## Identifying a candidate with the required density of states near the Fermi level among crystals that contain oxygen

This section searches 12 crystals that contain oxygen for one with a density of states near the Fermi level of 0.128 states/eV per atom within 0.030 states/eV per atom. Each candidate's density of states near the Fermi level is calculated in turn with LDA, using Quantum ESPRESSO.

The volume per atom of each candidate is known from earlier calculations and is listed below.

| candidate | structure | volume per atom (Å³) |
|---|---|---|
| SrGaSO2 | P4/mmm | 14.5 |
| InAuO | P4/mmm | 16.5 |
| SnO | P4/nmm | 16.4 |
| FeCoPb2O6 | Fm-3m | 10.6 |
| Cu2PdPtO4 | P2/m | 10.6 |
| Ti2O | CdI2 type | 11.6 |
| La2ScFeO6 | P4/mmm | 11.7 |
| RuAsO3 | R3m | 12.4 |
| NbPbO3 | cubic perovskite | 12.9 |
| CuO | rock salt | 8.8 |
| Sr2TaBiO6 | P4/mmm | 14.6 |
| RhO2 | rutile | 10.1 |

The choice is guided by earlier results for crystals that contain oxygen, in which a larger volume per atom usually accompanies a lower density of states near the Fermi level. The first candidate is SnO, whose density of states near the Fermi level comes out at 0.071 states/eV per atom. This is too low, so a crystal with a smaller volume per atom comes next: Sr2TaBiO6, whose volume per atom is 14.6 Å³. It gives 0.110 states/eV per atom. The result is within tolerance of the target, which identifies this as the crystal sought.